**Finding the share of As replaced by P at which GaAs (zinc blende) reaches a target effective electron mass**

The effective electron mass of GaAs (zinc blende) depends on the share of As replaced by P. Using PBEsol in VASP, we search for the setting that brings it to 0.077 mₑ, within 0.010 mₑ. The setup permits calculations at 0, 25, 50, 75 and 100 %, and no other values can be chosen.

Starting at 100 %, the value comes out as 0.309 mₑ. An initial value above the target, obtained at the limit of the range, left settings on only one side to try. Next was 50 %: 0.073 mₑ. This result lies within the tolerance of the target, and the search ends here.